At what pressure does the volume per atom of TiPbTeO2 (I4mm) come to 17.3 Å³, within 0.1 Å³? Calculations with PBEsol in VASP 6.6.1 answer this. Results are available solely for 0, 5, 10 and 20 GPa.

At 5 GPa the result is 16.4 Å³.

With the current value too low, the search moves to 0 GPa, because pressure lowers the volume per atom. This setting gives 17.3 Å³. As this lies within the tolerance, no further runs are needed. The search took two runs.